Finding the biaxial strain in the (001) plane at which CoNi3Si2Ge2 (Pm) reaches a given volume per atom

At which biaxial strain in the (001) plane does CoNi3Si2Ge2 (Pm) have a volume per atom of 12.472 Å³, within 0.010 Å³? The calculations below, done with AM05 in SIESTA 5.4.2, answer this. The setup allows runs at 0, +0.5, +1 and +1.5 % and at no other settings.

The first run, at 0 %, gives 12.352 Å³. The value so far is too low. Since stretching a crystal usually gives it more volume, the next run was +0.5 %, which gave 12.417 Å³. The last two runs give a linear estimate of about +0.92 %. The next run is at +1 %, the nearest setting, and gives 12.479 Å³. That is close enough to 12.472 Å³, so no further runs are needed.